We look for the share of Br replaced by Cl at which CrBrO (single layer) has a mean nearest-neighbour distance of 2.1417 Å. A result within 0.0020 Å of this counts as a match. All runs use r2SCAN in the unnamed code. The settings available to us are limited to 0, 25, 50, 75 and 100 %, so the search has to stay within these values.

We begin at 75 %. This first run gives 2.1058 Å.

The value is below the target. With only one result, we do not yet know which direction raises it, so we try 25 % next and get 2.1301 Å.

If we draw a straight line through the last two results, it meets the target at roughly 1 %. We take the closest available setting, 0 %, and get 2.1427 Å.

We have reached 2.1417 Å within the tolerance, and the search ends here.